For YMgScO4 (Aem2), the pressure was sought at which the density equals 4.267 g/cm³ to within 0.020 g/cm³, using SevenNet 0.13.0 with SevenNet-0. Calculations are available only at 0, 3, 6 and 12 GPa.

An initial calculation at 6 GPa resulted in 4.515 g/cm³.

It is known that pressure raises the density. Because the current value is too high, 3 GPa was chosen next, and it yielded 4.399 g/cm³.

From a straight line through the last two points, the target is expected at approximately -0.4 GPa, so the nearest available setting, 0 GPa, was used next, giving 4.266 g/cm³.

With this result inside the tolerance, the search was concluded after three runs.